## Which strain along [001] under uniaxial stress brings TiVSi3Ge (C2) to the desired density

I looked for the strain along [001] under uniaxial stress at which TiVSi3Ge (C2) has a density of 5.102 g/cm³, allowing 0.005 g/cm³ either way, using PBE in Quantum ESPRESSO 7.5. As it stands, we can compute results at -1.6, -0.8, 0, +0.8 and +1.6 % and at no other settings.

At 0 %, the first calculation gave 5.080 g/cm³.

With the result too low, I relied on the fact that stretching a crystal usually lowers its density. That points towards -1.6 %, which gave 5.125 g/cm³.

The last two runs, joined by a straight line, suggest about -0.78 %. At -0.8 %, the nearest setting available, the result was 5.103 g/cm³.

With this result the target is met within the tolerance, after three runs.

For completeness, the table below gives every run, in the order in which it was carried out.

| strain (%) | density (g/cm³) |
|---|---|
| 0 | 5.080 |
| -1.6 | 5.125 |
| -0.8 | 5.103 |